**Matching a desired effective hole mass across crystals with the zinc-blende structure**

Calculations with FLEUR at the PBE level are applied to 11 crystals with the zinc-blende structure, one at a time, to find a crystal whose effective hole mass is 0.157 mₑ within 0.008 mₑ. All crystals were first relaxed at the PBEsol level, and these structures were then used throughout. For each of the candidates, the minimum direct gap has already been calculated in earlier work, and these values are collected in the table below.

```
candidate	minimum direct gap (eV)
GaN	1.780
GaP	1.902
CdTe	0.753
ZnO	0.710
AlP	3.227
SiC	4.546
ZnTe	1.340
BP	3.425
BeSe	4.434
CdSe	0.600
ZnSe	1.374
```

Earlier results for crystals with the zinc-blende structure point to a common trend: where the minimum direct gap is larger, the effective hole mass is mostly larger as well. This relation guided the choice of candidates.

The first calculation, for GaP, returns 0.215 mₑ.

The value lies above the target, which points to a candidate whose minimum direct gap is smaller. For ZnTe, with 1.340 eV, the result is 0.193 mₑ.

As the result exceeds the target, the search turns to a crystal with a smaller minimum direct gap, namely CdTe (0.753 eV), and obtains 0.155 mₑ.

The crystal thus satisfies the requirement, and the search concluded after three runs.